**Tuning the shortest interatomic distance of Ir (fcc) by isotropic strain**

Calculations with PBE, performed in the unnamed plane-wave code, are used to determine the isotropic strain at which Ir (fcc) attains a shortest interatomic distance of 2.802 Å, within 0.006 Å. Calculations can be carried out only at the following settings: -3, -2.5, -2, -1.5, -1, -0.5, 0, +0.5, +1, +1.5, +2, +2.5 and +3 %.

A first calculation at 0 % gives a value of 2.738 Å.

At this stage the result was too low. It is known that stretching the lattice lengthens the bonds. Accordingly, the search moved to +1.5 %, where the calculated value was 2.779 Å.

A straight line through the last two runs reaches the target at about +2.34 %. The nearest available setting, +2.5 %, gives 2.806 Å.

As this is within the tolerance of the target value, no further runs were made. The search required three runs.

In order of execution, the runs were as follows.

| strain (%) | shortest distance (Å) |
|---|---|
| 0 | 2.738 |
| 1.5 | 2.779 |
| 2.5 | 2.806 |